This study seeks the strain along [001] under uniaxial stress that brings the volume per atom of ZrSnS4 (P-4m2) to 23.40 Å³, within 0.01 Å³, by means of HSE06 calculations with VASP. The available runs are restricted to settings of -3, -2, -1 and 0 %.

An initial calculation at 0 % yields 23.68 Å³. The current value is too high. As stretching a crystal usually gives it more volume, the appropriate next setting is -1 %, for which the calculation returned 23.58 Å³.

The straight line through the preceding two runs meets the target at roughly -2.8 %. At the nearest available setting, -3 %, the result is 23.40 Å³. This falls within the tolerance, and the search is accordingly concluded.